Which of the crystals of 5 elements meets the band gap requirement

The task is to find which of 11 crystals of 5 elements has a band gap of 2.7 eV, within 0.2 eV. We calculate the band gap one candidate at a time with r2SCAN in VASP 6.6.1.

We have the mean atomic mass for all candidates in advance, as listed here.

```
candidate       structure  mean atomic mass (u)
CdCuAgSiSe4           I-4                 78.47
CsRbPdIBr5           Imm2                 94.58
AlGa2Cd3Bi3Te3         Cc                126.12
CoNi5PdIrSi8           Pm                 54.73
KSrZrNbO6        P4_2/mmc                 40.68
SrCaHfSnO6          F-43m                 52.09
Na2HgSnTe2S2         Fmm2                 85.58
AlGa3InSbAs4           Cm                 77.24
Zr2HfNbW4Si8           Pm                 88.37
Ni2PdPtSi3Ge           Pm                 71.97
Na4MgZnSi2O8           P1                 22.86
```

Within crystals of 5 elements, a higher mean atomic mass mostly means a smaller band gap, as earlier results show. This trend steers the selection.

1. The search begins with Zr2HfNbW4Si8. Its band gap comes out at 0.0 eV.
2. The value undershoots, so we select KSrZrNbO6, whose mean atomic mass of 40.68 u is lower. This gives 2.8 eV.

This crystal fits the target of 2.7 eV, and the search stops here.